I now ask what thickness of a film with (110) faces brings the electron affinity of CdTe (zinc blende) to 4.051 eV, allowing a tolerance of 0.030 eV. To find out, I carried out a series of LDA calculations in Quantum ESPRESSO 7.5. The available data are limited to the settings 4.5, 6.8, 9.1 and 11.4 Å.

A first calculation at 4.5 Å yields 3.604 eV. I began at one end of the range of settings, and the result there was too low. All remaining candidates lie on the opposite side, so the second run uses 6.8 Å. It gives 3.955 eV. Since the last change brought the value closer but not close enough, I went further, to 9.1 Å, where the result is 4.044 eV. The result falls within the tolerance, and three runs were enough to reach it.